The task is to find the pressure at which TiSi2 (Fddd) has a mean nearest-neighbour distance of 2.496 Å, within 0.001 Å. The calculations are carried out with PBEsol in VASP 6.6.1. The set of available settings is limited to 0, 1.5, 3 and 6 GPa.

At 0 GPa, the first calculation gives 2.523 Å. Our value is too high. It is known that pressure usually brings the atoms closer together, so the search continues with 1.5 GPa. This gives 2.516 Å. From a straight line through the two most recent points, the target lies near 5.8 GPa. At 6 GPa, the nearest available setting, the result is 2.497 Å. This result is close enough to the target, so no further runs are needed.